### Screening crystals of space group P3m1 by effective electron mass

This search goes through 14 crystals of space group P3m1, calculating one effective electron mass at a time with WC in SIESTA 5.4.2, until one comes within 0.04 mₑ of 0.56 mₑ. Earlier calculations give the minimum direct gap for every candidate, as shown in the following table.

```
candidate    minimum direct gap (eV)
MgZnCdS3                       1.785
ZrSi5C6                        0.899
Al2GaB3N6                      3.659
MgZn2CdS4                      1.722
Mg2Zn3CdSe6                    1.165
Mg3HgTe2S2                     0.714
Mg3ZnSe4                       2.001
LuScO3                         3.941
HfSiC2                         1.300
MgZnCdTe3                      1.121
LaScO3                         3.758
ScCuNF                         1.419
MgZn2CdTe4                     0.979
MgZnCdSe3                      1.140
```

For crystals of space group P3m1, a larger minimum direct gap has mostly gone together with a larger effective electron mass in earlier results, and this helps us decide which candidate to try.

For MgZnCdS3, the first candidate, the calculated effective electron mass is 0.18 mₑ.

Too low. The next choice is Al2GaB3N6, with a larger minimum direct gap of 3.659 eV, and it yields 0.59 mₑ.

The search ends here, as this crystal matches what we were looking for.